Locating the share of Sc replaced by Y at which ScN (rock salt) reaches a target shear modulus

Calculations with PET-MAD-S 1.6 in UPET determine at which share of Sc replaced by Y the shear modulus of ScN (rock salt) comes to 121.7 GPa within 2.0 GPa. The available settings are limited to 0, 25, 50, 75 and 100 %.

At 0 %, the first calculation yields 171.0 GPa. The result at the extreme setting exceeds the target, which leaves settings on a single side. Of these, 25 % is the next to run, and it returns 150.6 GPa. The last two runs define a straight line that meets the target at about 60 %. We therefore calculate at 50 %, the nearest option, which gives 135.5 GPa.

A linear estimate from the last two runs places the target near 73 %. We run the closest available setting, 75 %, and obtain 125.8 GPa. The direction is right but the step too small, so the next run uses 100 % and gives 120.5 GPa. The result meets the target of 121.7 GPa within the tolerance, so the search stops after five runs. Interpolation between the runs gives about 94.3 % as the setting for exactly 121.7 GPa.